Using r2SCAN in the unnamed code, we look for the biaxial strain in the (110) plane at which InAs (zinc blende) reaches a volume per atom of 28.14 Å³, allowing 0.03 Å³ either way. Runs can only be done at the following settings: -1.5, -1, -0.5 and 0 %.

Starting at 0 %, we get 28.49 Å³. We know that stretching a crystal usually gives it more volume. With the current value too high, that points toward −1 %, which comes out at 28.13 Å³. This falls inside the tolerance, so the search is finished. An interpolation between the runs puts exactly 28.14 Å³ at roughly −0.972 %.